Here the pressure is varied until the density of SrCaSn2O6 (Fm-3m) comes to 5.870 g/cm³, allowing 0.010 g/cm³ either way. Each run is an r2SCAN calculation in VASP 6.6.1. Of all the settings one might want, only 0, 2.5, 5 and 7.5 GPa can actually be computed.

Starting at 0 GPa, the calculation gives 5.782 g/cm³. Here it helps to recall that pressure raises the density. The value is currently too low, so the next run uses 5 GPa and gives 5.944 g/cm³.

A linear estimate based on the last two runs suggests 2.7 GPa. The closest setting is 2.5 GPa, and the calculation there gives 5.865 g/cm³. So 2.5 GPa does the job, giving 5.865 g/cm³. That took three runs altogether.